Here 13 films that contain arsenic are searched for an electron affinity of 4.452 eV, within 0.030 eV, with one candidate at a time calculated by LDA in CP2K. All structures had first been relaxed with PBEsol.

Values of the band gap for all candidates are available from earlier calculations and appear below.

| candidate | crystal structure | film | band gap (eV) |
|---|---|---|---|
| Al2GaAs3(100) | I-4m2 | 8.0 Å | 1.056 |
| AlGa2SbAs2(100) | Pmn2_1 | 8.2 Å | 0.851 |
| AlGaAsN(11-20) | P3m1 | 5.3 Å | 0.790 |
| Ga2InAsP2(010) | Imm2 | 12.0 Å | 0.545 |
| In2AsN(11-20) | R3m | 5.8 Å | 0.210 |
| AlGa3As3P(11-20) | R3m | 9.9 Å | 0.738 |
| Ga5As4P(11-20) | R3m | 4.0 Å | 1.545 |
| Al2Ga3Sb4As(010) | Cm | 8.6 Å | 0.696 |
| Al3In2As5(100) | Imm2 | 8.3 Å | 1.137 |
| Ga3In2As5(11-20) | R3m | 4.1 Å | 1.477 |
| Al4InAs2P3(100) | Imm2 | 4.0 Å | 1.776 |
| Al2GaBSb2As2(010) | Cm | 10.0 Å | 0.678 |
| Al2Ga2AsP2Cl3(100) | – | 10 Å, As at the surface | 1.216 |

For films that contain arsenic, earlier results indicate that the electron affinity is mostly smaller where the band gap is larger. The search uses this as a guide.

The first candidate is Ga5As4P(11-20), and its electron affinity comes out as 3.796 eV. Since the result is too low, the next candidate has a smaller band gap. This is Ga2InAsP2(010), at 0.545 eV, and it gives 4.595 eV. A straight line through the last two results puts the target at a band gap of about 0.724 eV. Of those left, AlGa3As3P(11-20) comes nearest (0.738 eV), and it gives 4.438 eV. Since this is within the tolerance of the target value, this crystal is the one that was looked for, found after three runs.